Question: which of these 8 crystals of space group C222 reaches an effective hole mass of 1.976 mₑ, within 0.070 mₑ? We answer it with r2SCAN in the unnamed plane-wave code, one candidate per run.

For each candidate, the minimum direct gap is known from earlier work. Here are the values.

```
candidate	minimum direct gap (eV)
TiC2O6	3.21
AlGa5P6	1.92
TiSi2O6	4.76
Si2SnO6	4.00
Ge3Sn9O16	1.84
Al5InAs6	1.86
Al5InP6	1.98
Sn9Pb3O16	0.61
```

This rule holds for crystals of space group C222 in earlier results: if the minimum direct gap is larger, the effective hole mass is mostly larger too. It guides the search. The first candidate is AlGa5P6. The calculation gives 0.250 mₑ. This is too low. So we pick a crystal with a larger minimum direct gap: TiSi2O6, with 4.76 eV. It gives 2.096 mₑ. The value is above the target. So the next crystal should have a smaller minimum direct gap. TiC2O6 has 3.21 eV, and it gives 1.977 mₑ. This is the crystal we were looking for.